Calculations with PET-OMat-S in UPET 0.3.1 seek the biaxial strain in the (0001) plane at which the mean nearest-neighbour distance of Al2GaAs2P (P3m1) equals 2.4212 Å, within 0.0010 Å. The possible settings are -1, 0, +1 and +2 %. Values between them were not calculated.

At 0 %, the first result is 2.4328 Å. The last result was too high. In general, stretching a crystal usually moves its atoms apart. This led to -1 % as the next setting, with a result of 2.4215 Å. This is within the tolerance, and the search ended.